## Minimum direct gap of Cd2SiSnP4 (I-4) as a function of biaxial strain in the (110) plane, and where it meets the target

The task was to find, by calculation with mBEEF in VASP, the biaxial strain in the (110) plane at which Cd2SiSnP4 (I-4) has a minimum direct gap of 1.59 eV within 0.02 eV. Keep in mind that we can run it at -2.4, -1.2, 0, +1.2 and +2.4 %, and at no other setting.

The first run was at 0 %, with a result of 1.68 eV.
That is too high, and from one run alone it isn't clear which way to go, so the second run was at +1.2 %. It gave 1.58 eV.
That meets the target within the tolerance, so there was no need to go further. In all, the search used two runs.
An interpolation between the runs suggests that exactly 1.59 eV would be reached near +1.08 %.